Runs with PBEsol in VASP are used to determine the strain along [100] under uniaxial stress at which LaAlAu3Si (P2/m) has a volume per atom of 18.918 Å³, within 0.010 Å³. Runs can be carried out at -4.5, -3, -1.5 and 0 %, and nowhere in between.

The first run, at 0 %, gives 19.029 Å³.
At this stage the result is too high. It is known that stretching a crystal usually gives it more volume, so the search moved to −1.5 %, which gave 18.917 Å³.
This meets the target within the tolerance, so the search is complete after two runs.